## A screen of crystals that contain zinc for a chosen minimum direct gap

We sought, among 11 crystals that contain zinc, one with a minimum direct gap of 0.92 eV, within 0.07 eV. The minimum direct gap was calculated for one candidate at a time, using HSE06 in VASP 6.6.1. All calculations were performed on structures relaxed beforehand with r2SCAN. The mean atomic mass of each candidate is already known and listed below.

```
candidate      structure  mean atomic mass (u)
ZnCuAgSiS4           I-4                  49.1
LiZnAs      half-Heusler                  49.1
Zn3Hg2Te5          I-4m2                 123.5
ZnCdHgS3            P3m1                  79.1
Zn2BeSe2S           Imm2                  55.0
MgZn2Se3            P3m1                  65.3
ZnCd3S4            I-42m                  66.4
ZnBeTeSe            Pmm2                  70.2
CaZnO2              Cmmm                  34.4
ZnCd3S4             P3m1                  66.4
ZnMoN2          P6_3/mmc                  47.3
```

Earlier results for crystals that contain zinc show that those with a higher mean atomic mass mostly have a smaller minimum direct gap, and this trend guided the choice of candidates.

We began with ZnCdHgS3, whose minimum direct gap comes out as 1.52 eV. Being too high, the value calls for a higher mean atomic mass. For Zn3Hg2Te5, with 123.5 u, the result is 0.96 eV. This crystal is therefore the one sought, and the search ended after two runs.